Out of 8 films with (110) faces that contain sulfur, the goal is one with an ionisation energy of 4.5 eV, within 0.1 eV. Candidates are calculated one after another with LDA in VASP 6.6.1. Previous calculations have already provided the mean nearest-neighbour distance of all candidates, as shown here:

| candidate | crystal structure | film | mean nearest-neighbour distance (Å) |
|---|---|---|---|
| IrSbS(110) | Pmn2_1 | 12.1 Å | 2.3967 |
| Na2S(110) | antifluorite | 6.8 Å | 2.7043 |
| SnSeS(110) | I4_1md | 7.9 Å | 2.5501 |
| Pb5SeS4(110) | I4/mmm | 5.9 Å | 2.6947 |
| Mg3ZnS4(110) | P4/mmm | 7.6 Å | 2.4728 |
| ZrSnS4(110) | Imma | 5.1 Å | 2.4234 |
| BaS(110) | rock salt | 13.3 Å | 3.0408 |
| Cd2SeS(110) | P4/mmm | 5.5 Å | 2.6358 |

Looking at earlier results for films with (110) faces that contain sulfur, the ones with a larger mean nearest-neighbour distance mostly show a lower ionisation energy, so the mean nearest-neighbour distance serves as a guide in the choice.

The first candidate is BaS(110), and its ionisation energy comes out at 4.0 eV. The result is below the target, so I moved to a crystal with a smaller mean nearest-neighbour distance, namely Pb5SeS4(110) (2.6947 Å). That gives 4.5 eV. So this crystal is the one, found after two runs.